The share of Al replaced by Ga at which the band gap of MgAl2O4 (spinel) attains 7.249 eV, within 0.100 eV, was located by means of HSE06 calculations in VASP. Runs are available at 0, 25, 50, 75 and 100 % and at no other settings.

The search started at 50 %, where the value obtained was 5.812 eV. The result lies below the target. To establish the trend, a second point was calculated at 100 %, giving 5.126 eV.

This moved away from the target. We therefore turned to the opposite side and calculated at 25 %, obtaining 6.376 eV. The value moved towards the target without reaching it. A further calculation at 0 % returned 7.204 eV. With this value inside the tolerance, the search was concluded.